At what thickness of a film with (10-10) faces does the band gap of LiBr (wurtzite) come to 5.371 eV, within 0.030 eV? Calculations with PBEsol in VASP will settle this. The calculations are limited to a fixed set of settings, namely 3.6, 7.2, 10.7 and 14.3 Å, and no values in between are available.

A first run at 14.3 Å yields 4.860 eV.

The first run used a setting at one end of the available range, and its value came out too low. Only settings on one side remain, so the next run uses 7.2 Å. It gives 5.021 eV.

The last step went the right way but not far enough, so we go on to 3.6 Å. This gives 5.364 eV.

The result is close enough to the target of 5.371 eV, and no further runs are needed.

It helps to have the runs side by side, so here they are in the order in which they were performed.

| thickness (Å) | band gap (eV) |
|---|---|
| 14.3 | 4.860 |
| 7.2 | 5.021 |
| 3.6 | 5.364 |